Ionisation energy across sheets that contain oxygen: a targeted search

With LDA in SIESTA 5.4.2, 15 sheets that contain oxygen are calculated one at a time until an ionisation energy within 0.20 eV of 3.99 eV is found.

Values of mean nearest-neighbour distance from earlier calculations are given for all candidates in the table below.

| candidate | form | mean nearest-neighbour distance (Å) |
|---|---|---|
| PbSeO3 | 2 layers | 1.8813 |
| MgO | single layer | 1.9741 |
| SnO2 | single layer | 2.1068 |
| CrBrO | single layer | 2.1016 |
| SnPb2O3 | 2 layers | 2.2485 |
| HfSnO3 | single layer | 2.0786 |
| LiIO4 | single layer | 1.8539 |
| PbO | single layer | 2.3171 |
| YIO | single layer | 2.5764 |
| CdPb5O6 | single layer | 2.2496 |
| Tl2O | single layer | 2.5004 |
| PtO2 | single layer | 2.0157 |
| LiClO4 | single layer | 1.5494 |
| SnO | 3 layers | 2.2307 |
| LiBrO4 | single layer | 1.7035 |

Earlier results for sheets that contain oxygen show that those with a larger mean nearest-neighbour distance mostly have a lower ionisation energy. This guides the choice of candidates.

PbSeO3 is calculated first, giving an ionisation energy of 6.03 eV. Too high. Moving to a larger mean nearest-neighbour distance, the search takes SnPb2O3, whose mean nearest-neighbour distance is 2.2485 Å, and obtains 4.01 eV. That identifies the crystal in question, and the search stops here.